Which of 12 crystals of space group Cmmm comes to a volume per atom of 18.9 Å³, within 0.5 Å³? Calculations with AM05 in SIESTA, made one candidate at a time, answer this. The candidates and their known mean atomic masses are as follows.

```
candidate  mean atomic mass (u)
ZrSiO4                       31
AgMo                        102
SrCaPd4P4                    68
CaCd2S3                      60
Ca3ZnO4                      31
TaBiSe4                     118
TaBiS4                       86
TaBiO4                       76
AlIn3Au2                    128
Zr2InCuAu                   112
Au3SnSb2                    159
Ca3CdF8                      32
```

Earlier results for crystals of space group Cmmm show that those with a higher mean atomic mass mostly have a larger volume per atom, and I used this to guide the choice.

1. A first calculation for AlIn3Au2 gave 22.0 Å³.
2. With the result too high, a lower mean atomic mass was called for, and AgMo (102 u) came next, giving 15.8 Å³.
3. The value was too low. TaBiSe4 has a higher mean atomic mass (118 u) and gave 28.2 Å³.
4. A straight line through the last two results put the target at a mean atomic mass of about 106 u. Of the remaining candidates, Zr2InCuAu came nearest (112 u) and gave 18.8 Å³.

Its value matches the target of 18.9 Å³ within the tolerance, so this is the crystal I was looking for.